From a pool of 10 films that contain silicon, one candidate at a time is calculated with r2SCAN+SOC in the unnamed plane-wave code, with the goal of finding a work function of 4.81 eV to within 0.04 eV.

Earlier calculations provide the mean nearest-neighbour distance for every candidate, as summarised in the following table.

```json
[
  {"candidate": "Si6GeC(11-20)", "crystal structure": "R3m", "film": "7.4 Å", "mean nearest-neighbour distance (Å)": 2.1621},
  {"candidate": "PdPtSi2(010)", "crystal structure": "Pmc2_1", "film": "12.0 Å", "mean nearest-neighbour distance (Å)": 2.3947},
  {"candidate": "BaSi2(10-11)", "crystal structure": "P6/mmm", "film": "17.3 Å", "mean nearest-neighbour distance (Å)": 2.7044},
  {"candidate": "Ti2ReWSi2(10-10)", "crystal structure": "–", "film": "8 Å, W at the surface", "mean nearest-neighbour distance (Å)": 2.4900},
  {"candidate": "TiRu2Si(110)", "crystal structure": "Heusler", "film": "10.5 Å", "mean nearest-neighbour distance (Å)": 2.5360},
  {"candidate": "Ti2CoReSi2(10-10)", "crystal structure": "–", "film": "8 Å, Co at the surface", "mean nearest-neighbour distance (Å)": 2.4050},
  {"candidate": "YCu2Si2(100)", "crystal structure": "I4/mmm", "film": "3.9 Å", "mean nearest-neighbour distance (Å)": 2.4510},
  {"candidate": "TiReSi(10-10)", "crystal structure": "–", "film": "8 Å, Re at the surface", "mean nearest-neighbour distance (Å)": 2.4799},
  {"candidate": "Ti2ReMoSi2(10-10)", "crystal structure": "–", "film": "8 Å, Mo at the surface", "mean nearest-neighbour distance (Å)": 2.4814},
  {"candidate": "Zr2WSi2(100)", "crystal structure": "P4/mbm", "film": "6.7 Å", "mean nearest-neighbour distance (Å)": 2.5878}
]
```

Among films that contain silicon, previous calculations show that a larger mean nearest-neighbour distance generally accompanies a smaller work function. The selection is informed by this correlation. We begin with Zr2WSi2(100), for which the work function is 3.87 eV. Since the result lies below the target, the next candidate should have a smaller mean nearest-neighbour distance. The choice is PdPtSi2(010) (2.3947 Å), giving 4.80 eV. This crystal therefore meets the criterion of 4.81 eV, and the search concludes after two runs.